Here is how I searched 9 crystals that contain niobium for a static permittivity of 20.49, within 1.00. The runs used r2SCAN+D3(BJ) in the unnamed plane-wave code, one candidate at a time.

These are the minimum direct gaps from earlier calculations, one per candidate.

```
candidate,minimum direct gap (eV)
TaNbIn2O8 (P2),4.120
NaNbO3 (R-3),4.595
LuNbO4 (I4_1/a),4.305
LiNbO3 (R-3),4.421
KNbO3 (R-3),4.516
KNbO3 (R3m),3.560
Ba2LaNbO6 (C2/m),3.737
NbBO4 (I4_1/amd),3.172
ScNbO4 (P2/c),4.083
```

I chose by minimum direct gap. In earlier results for crystals that contain niobium, crystals with a larger minimum direct gap mostly have a lower static permittivity. I started with Ba2LaNbO6, which gave 44.35. Too high. Next was KNbO3 (R-3), with a larger minimum direct gap of 4.516 eV. The result was 11.30. Drawing a straight line through the last two points gives a minimum direct gap of roughly 4.299 eV. LuNbO4, at 4.305 eV, is the nearest one left. It gave 20.97. That matches 20.49 within the tolerance. This is the one. It took three runs.